The aim was to find, among 11 crystals that contain tungsten, one whose formation energy is −2.377 eV/atom to within 0.090 eV/atom. I used PBEsol in the unnamed plane-wave code and calculated one candidate at a time. For all candidates, the mean atomic mass was known beforehand. It is listed here.

```
candidate,structure,mean atomic mass (u)
W2Mo,P-3m1,154.54
HfWC2,P-3m1,96.59
BaW2O6,C2/m,66.78
Nb4WMo5,P4/mmm,103.52
ZrWSiGe,Pmm2,93.94
TiWO4,Imm2,49.28
HfWSiC,R3m,100.61
W2Si3Ge,Cmmm,87.43
TaWMoC3,P3m1,82.80
TiAlWMo,F-43m,88.66
Zr2W3N5,P-6m2,80.40
```

Among crystals that contain tungsten, earlier results show that those with a higher mean atomic mass mostly have a higher formation energy. I used this to guide the choice.

A first run for W2Mo gives −0.004 eV/atom. Too high, so I looked for a lower mean atomic mass and took W2Si3Ge (87.43 u). The result is −0.325 eV/atom. That is too high, so I turned next to a crystal with a lower mean atomic mass: TiWO4, whose mean atomic mass is 49.28 u. It gives −2.349 eV/atom. This crystal is the one I was looking for.